This report tracks a search among 11 crystals with the half-Heusler structure that contain platinum for an elastic constant C44 of 17.8 GPa within 2.0 GPa, using PET-OMAD-S in UPET 0.3.1, one candidate per run.

For each candidate, the mean nearest-neighbour distance from earlier calculations is listed below.

\begin{tabular}{lr}
\hline
candidate & mean nearest-neighbour distance (Å) \\
\hline
ZrPtGe & 2.656 \\
PtIrSi & 2.431 \\
AlInPt & 2.668 \\
TiPtSi & 2.529 \\
YPtAs & 2.746 \\
GaInPt & 2.673 \\
PdPtSi & 2.450 \\
ZrPtSi & 2.630 \\
HfPtSi & 2.616 \\
InTlPt & 2.799 \\
TiPtSn & 2.664 \\
\hline
\end{tabular}

In earlier results for crystals with the half-Heusler structure that contain platinum, the elastic constant C44 is mostly lower where the mean nearest-neighbour distance is larger. This is used to pick candidates.

The first calculation, for PdPtSi, gives 45.2 GPa.

This is too high, so next is a crystal with a larger mean nearest-neighbour distance: HfPtSi, with 2.616 Å. It gives 70.1 GPa.

The result for HfPtSi runs against the rule of thumb, showing that mean nearest-neighbour distance is not the only factor. We continue. Since the value is too high, we pick InTlPt, whose mean nearest-neighbour distance is larger at 2.799 Å. The result is 18.6 GPa.

With the target, 17.8 GPa, met, this is the crystal sought. The search ends after three runs.